# Finding a given bulk modulus among crystals with the antifluorite structure

The bulk modulus of 8 crystals with the antifluorite structure is calculated one by one with vdW-DF-cx (SIESTA 5.4.2) until one reaches 61 GPa within 5 GPa. Mean nearest-neighbour distance for each candidate, from earlier calculations:

```
candidate  mean nearest-neighbour distance (Å)
Mg2Si                                     2.77
Mg2Sn                                     2.95
In2Si                                     2.91
Mg2Pb                                     2.98
Rh2Sb                                     2.61
Rh2P                                      2.39
Rh2Bi                                     2.69
Mg2Ge                                     2.78
```

Earlier results for crystals with the antifluorite structure show that a larger mean nearest-neighbour distance mostly goes with a lower bulk modulus. This guides the choice of candidates here.

First candidate: Mg2Ge. Bulk modulus: 52 GPa.

This is too low, so the next candidate has a smaller mean nearest-neighbour distance: Mg2Si, with 2.77 Å. It gives 59 GPa.

Accepted as the crystal looked for. Total: two runs.